The task was to determine the pressure that brings the volume per atom of MgTi2O5 (Cmcm) to 11.46 Å³ within 0.03 Å³. I used rigid-ion Morse in LAMMPS for this. The calculations can only be carried out at 0, 3, 6 and 9 GPa, so the answer is limited to these settings.

The starting point was 0 GPa, where the result was 11.65 Å³. With the result too high, I relied on the fact that pressure lowers the volume per atom. That points towards 6 GPa, which gave 11.25 Å³.

A linear estimate based on the last two runs gives about 2.8 GPa, so I took the nearest available setting, 3 GPa. It gave 11.44 Å³. As this is within the tolerance, no further runs were needed. The search took three runs in total.